Using the unnamed code with r2SCAN+D3(BJ), the refractive index is calculated for one of 10 crystals that contain calcium after another, until one comes within 0.020 of 1.919. From earlier calculations, the candidates have the following values of band gap.

\begin{tabular}{lr}
\hline
candidate & band gap (eV) \\
\hline
CaTiO3 (R3c) & 3.2 \\
CaMgAlAgS4 (I-4) & 2.7 \\
CaMgSn2O6 (R3) & 3.5 \\
Ca2AlAgS4 (I-42m) & 2.5 \\
Ba2Sr2CaO5 (Cm) & 2.9 \\
CaO (rock salt) & 4.2 \\
Ca3NbVO8 (Cm) & 4.0 \\
CaSnO3 (R-3) & 3.9 \\
SrCa2F6 (I4/mmm) & 7.8 \\
CaClF (P4/nmm) & 6.3 \\
\hline
\end{tabular}

The choice here is guided by earlier results for crystals that contain calcium, where a larger band gap has mostly come with a lower refractive index.

1. The search starts with Ca3NbVO8, which gives 1.890.
2. That is too low, so the next candidate has a smaller band gap: CaSnO3, with 3.9 eV. It gives 1.891.
3. Too low. Moving to a smaller band gap, the next choice is CaMgSn2O6 (3.5 eV), which yields 1.900.

So this is the crystal in question, and the search stops after three runs.